For Ba2TiSnO6 (P4/mmm), the biaxial strain in the (001) plane is sought at which the volume per atom equals 14.1 Å³ within a tolerance of 0.1 Å³. The volume per atom is calculated with PBE using VASP 6.6.1. Calculations are available only at 0, +1.5, +3 and +4.5 %.

A first calculation at 0 % yields 13.9 Å³.

Because stretching a crystal usually gives it more volume, a value that is too low points to +3 % as the next setting. This run gives 14.5 Å³.

A linear estimate from the last two runs places the target at about +1.0 %. The run is made at +1.5 %, the nearest available setting, and gives 14.2 Å³.

The result meets the target of 14.1 Å³ within the tolerance, so the search stops after three runs.